Using SCAN as run in VASP, calculations are performed for AlBN2 (P3m1) at several values of the biaxial strain in the (0001) plane until its volume per atom lies within 0.020 Å³ of 7.848 Å³. Runs can be carried out only at -2.4, -1.6, -0.8 and 0 %, so the answer has to be found among these settings.

As a starting point, a run at 0 % yields 8.179 Å³. Stretching a crystal usually gives it more volume, as is known from physics. With the current value too high, this fixes the side on which the next setting lies, and −0.8 % was therefore run. Its result was 8.071 Å³. By a linear estimate from the two most recent runs, the target lies at about −2.45 %. The calculation at the nearest available setting, −2.4 %, gives 7.855 Å³. The value now agrees with the target of 7.848 Å³ within the tolerance, and the search is complete after three runs.